Problem: at which biaxial strain in the (010) plane does the mean nearest-neighbour distance of MgCd3Se2S2 (Amm2) reach 2.509 Å, to within 0.002 Å? This is answered by calculations with PBEsol in VASP 6.6.1. The runs are restricted to -2.4, -1.2, 0, +1.2 and +2.4 %, and no other settings are available.

Run 1 at 0 %: 2.525 Å. So far the result is too high, and stretching a crystal usually moves its atoms apart. This points to −1.2 %, where we obtain 2.516 Å.

A straight line through the two latest results meets the target near −2.1 %, so the next run is at −2.4 %: 2.509 Å. That is close enough to the target, so we stop here.